Finding the biaxial strain in the (111) plane that gives Cr2CoO4 (spinel) a target mean nearest-neighbour distance

The target is a mean nearest-neighbour distance of 1.9952 Å for Cr2CoO4 (spinel), within 0.0010 Å. We calculate with PET-OMat-S in UPET to locate the biaxial strain in the (111) plane that gives it. Runs are available at -2.25, -1.5, -0.75 and 0 % and at no other setting.

We start at 0 % and obtain 2.0112 Å. The value so far is too high. Since stretching a crystal usually moves its atoms apart, the search moves to -0.75 %, which gives 2.0029 Å. The last two runs define a straight line that hits the target at about -1.45 %. We calculate at the nearest available setting, -1.5 %, which gives 1.9949 Å. The result lies within the tolerance, which ends the search after three runs.